For InBPN (P3m1), I searched for the share of P replaced by As that gives a mean nearest-neighbour distance of 1.8155 Å within 0.0010 Å, using calculations with PBEsol in VASP. Runs were possible only at 0, 25, 50, 75 and 100 %, so I had to choose from these values.

At 50 %, where I began, the value came out as 1.8222 Å.

The value was above the target, but with only one run I did not know in which direction to change the setting. I therefore tried 0 % next and got 1.8153 Å. The result is within the tolerance, which ended the search after two runs.